**Crystals that contain bismuth: looking for a chosen formation energy**

I look for a formation energy of -1.90 eV/atom, within 0.08 eV/atom, among 10 crystals that contain bismuth. The calculations are done with PBE in CP2K, one crystal at a time. From earlier calculations I already know the mean nearest-neighbour distance of each candidate:

| candidate | structure | mean nearest-neighbour distance (Å) |
|---|---|---|
| NaBiO2 | R-3m | 2.4830 |
| InAgBi2 | Immm | 3.0222 |
| Ti3Bi4O12 | C2/m | 2.0148 |
| Ge4BiSb3Te10 | Pm | 2.8744 |
| VBiSe4 | Cm | 2.5591 |
| TaBiSe4 | Cm | 2.6389 |
| SnBi4 | I4/mmm | 3.3705 |
| AlBiO3 | I4/mcm | 2.0408 |
| GaCuBiI | P6_3mc | 2.6133 |
| Cs4NbBiCl12 | P-3m1 | 2.7782 |

For crystals that contain bismuth, I know from earlier results that the formation energy mostly rises with the mean nearest-neighbour distance. Where I need a higher formation energy, I pick a candidate whose mean nearest-neighbour distance is larger. Starting with NaBiO2, I get -1.27 eV/atom. Since the value lies above the target, I choose a crystal with a smaller mean nearest-neighbour distance. This is AlBiO3 (2.0408 Å), which gives -1.91 eV/atom. The result lies within the tolerance of the target, which makes this the crystal I wanted.